Using PET-OMat-S in UPET 0.3.1, we look for the share of Sn replaced by Pb at which CoSn2 (I4/mcm) has a shear modulus of 37.13 GPa, give or take 1.00 GPa. Calculations are only available at the following settings: 25, 50, 75 and 100 %.

The first run, at 25 %, gives 44.70 GPa. A first run at the outermost setting gave a value that was too high. The only way to go from there is toward the other end, so we tried 50 % next and got 36.78 GPa. With that, the result is within the tolerance and the search is done.